Pressure required for a target volume per atom in PbBi5 (P-62m)

For PbBi5 (P-62m), runs with PBEsol in VASP were used to locate the pressure that gives a volume per atom of 28.7 Å³ ± 0.1 Å³. Calculations are available only at the following settings: 0, 1.5, 3, 4.5 and 6 GPa.

The run at 1.5 GPa, the first of the series, gives 29.4 Å³.

As pressure lowers the volume per atom, and the value obtained so far was too high, the search continued with 3 GPa. The result was 28.7 Å³.

This value lies within the tolerance of the target, and the search stops after two runs.